For CdSe (wurtzite), the biaxial strain in the (0001) plane is varied until the basal-plane lattice thermal conductivity at 300 K comes to 7.59 W/(m K) within 0.10 W/(m K). Runs use UPET with PET-OMat-S. Calculations can be run at -3, -2, -1 and 0 % and at no other settings.

At 0 %, the first calculation gives 7.96 W/(m K). Result of the first run, at the edge of the range: too high. The search therefore moves to the only side left and runs -2 %, obtaining 6.78 W/(m K). The linear estimate from the last two runs is about -0.6 %. The next run uses the nearest available setting, -1 %, and gives 7.55 W/(m K). Result at -1 %: 7.55 W/(m K). This meets the target, and the search ends after three runs.

The table below lists all runs described above, in the order in which they were made.

```
strain (%)	basal-plane lattice thermal conductivity at 300 K (W/(m K))
0	7.96
-2	6.78
-1	7.55
```